Among 11 crystals of space group P3m1, the search looks for a density of states near the Fermi level of 0.41 states/eV per atom, within 0.02 states/eV per atom. Each candidate is calculated in turn with optB88-vdW in CP2K 2026.2. The structures used here were relaxed with PBEsol in advance. The mean atomic mass of each candidate is already known:

| candidate | mean atomic mass (u) |
|---|---|
| Ge2Sn5C3 | 77.48 |
| AuPb2SbTe5 | 152.35 |
| Si2Ge3Sn | 65.46 |
| Ta2NbVC2 | 88.30 |
| SiGe2Pb | 95.14 |
| Ta2VMoC2 | 88.80 |
| NbSi4C5 | 26.53 |
| AuGe2SbTe5 | 122.44 |
| ZrSiGe2 | 66.14 |
| AuSn2SbTe5 | 132.68 |
| Si5Ge2C3 | 32.17 |

Guide for crystals of space group P3m1, from earlier results: a higher mean atomic mass mostly comes with a higher density of states near the Fermi level. Calculated first, NbSi4C5 has a density of states near the Fermi level of 0.23 states/eV per atom. The result falls short, so the search moves to a higher mean atomic mass: Si2Ge3Sn (65.46 u) yields 0.03 states/eV per atom. This runs against the rule of thumb: Si2Ge3Sn lands further from the target. Mean atomic mass is not the only factor. To bring the value up, AuPb2SbTe5 follows, whose mean atomic mass of 152.35 u is higher. Result: 0.63 states/eV per atom. Joining the last two results by a straight line points to a mean atomic mass of about 120.49 u. Among the rest, AuGe2SbTe5, at 122.44 u, is closest. Its result is 0.59 states/eV per atom. That is too high, so a crystal with a lower mean atomic mass is next: Ta2NbVC2, at 88.30 u. It gives 0.39 states/eV per atom. This crystal is the one looked for, found after five runs.